Calculations with PBEsol, performed in VASP 6.6.1 for one candidate at a time, are used to find which of 16 sheets that contain gallium has a minimum direct gap of 1.10 eV to within 0.04 eV.

Values of the mean nearest-neighbour distance from earlier calculations are listed below for all candidates.

| candidate | mean nearest-neighbour distance (Å) |
|---|---|
| GaIn2Bi3Te3Se6 | 2.803 |
| GaIn2Sb3Se9 | 2.699 |
| AlGa2Sb3S9 | 2.498 |
| GaIn2Sb3Te3Se6 | 2.779 |
| Ga3In3Se4S2 | 2.460 |
| GaAsTeSe2 | 2.617 |
| AlGa2Sb3Se9 | 2.635 |
| AlGaIn4Se6 | 2.534 |
| NaGaI4 | 2.823 |
| Ga8Te2Se5S | 2.447 |
| Ga4TeSe2S | 2.437 |
| GaIn2Sb3S9 | 2.568 |
| GaIn2As3Te3Se6 | 2.680 |
| GaClO | 2.279 |
| Ga6Te3SeS2 | 2.443 |
| Ga2BiSbTe3Se3 | 2.608 |

The choice of candidates is guided by earlier results for sheets that contain gallium, in which a larger mean nearest-neighbour distance mostly accompanies a smaller minimum direct gap.

The search begins with AlGa2Sb3Se9, which gives 0.76 eV. The value is below the target. A smaller mean nearest-neighbour distance is therefore sought, and AlGa2Sb3S9 (2.498 Å) is calculated next, giving 1.13 eV. The search among the crystals is therefore complete, with this crystal meeting the target of 1.10 eV.